Among 8 crystals that contain zinc, one with a formation energy of −1.3472 eV/atom, within 0.0700 eV/atom, is sought. Calculations use PBEsol in VASP, for one candidate at a time. The table below gives the mean nearest-neighbour distance of every candidate. These values come from earlier calculations.

| candidate | mean nearest-neighbour distance (Å) |
|---|---|
| ZnAlSbTe (R3m) | 2.629 |
| Mg2ZnCdO4 (Pm) | 1.990 |
| LiZn2Ru (Heusler) | 2.570 |
| CaZnCdO3 (P3m1) | 2.084 |
| MgZn2O3 (Cmc2_1) | 1.969 |
| ZnSnBi2O6 (R3) | 2.093 |
| CaZn2 (Imma) | 2.752 |
| Zn2Cd2Ge3SnO12 (R3) | 1.955 |

Among crystals that contain zinc, earlier results link a larger mean nearest-neighbour distance to a higher formation energy in most cases. This guides the search.

We start with CaZnCdO3. The calculated formation energy is −1.7375 eV/atom. The result is too low. We turn to a larger mean nearest-neighbour distance and choose ZnSnBi2O6 (2.093 Å). It yields −1.4490 eV/atom. Too low. The next candidate should have a larger mean nearest-neighbour distance. LiZn2Ru, at 2.570 Å, gives −0.0674 eV/atom. The target was −1.3472 eV/atom. By the data and the search rule, the wanted mean nearest-neighbour distance lies between 2.093 Å and 2.570 Å. None of the remaining candidates lies in this range. The closest was ZnSnBi2O6, at −1.4490 eV/atom. So the search found no crystal.